Aim: find the share of Rb replaced by Cs at which Rb3TaO8 (I-42m) has a formation energy of -1.7345 eV/atom, within 0.0010 eV/atom. The runs use LDA in the unnamed plane-wave code. Only 0, 33.3, 66.7 and 100 % are on offer as run settings.

First run at 0 %: -1.7133 eV/atom. Value too high on the first run, at the limit of the range. With only one side left to try, 33.3 % is the obvious next step. It returns -1.7166 eV/atom.

Right direction, too short a step. Moving on to 66.7 % gives -1.7194 eV/atom. That step helped but fell short, and the next run goes on to 100 %. Result: -1.7341 eV/atom. This meets the target of -1.7345 eV/atom to within the tolerance, and the search ends.